## The maximum atomic spin moment of MnCdCoSi (P4mm) as a function of biaxial strain in the (100) plane

Using PBEsol in GPAW, I searched for the biaxial strain in the (100) plane that brings the maximum atomic spin moment of MnCdCoSi (P4mm) to 2.45 μB, within 0.01 μB. The available settings are 0, +1.2, +2.4 and +3.6 %. No runs are possible between or beyond these values.

I began with a run at 0 % and got 2.35 μB.

Starting from the extreme setting gave a result below the target, so there was only one direction left to go. I moved to +2.4 %, and the result was 2.45 μB. Since this lies within the tolerance, no further runs were needed. The search took two runs in total.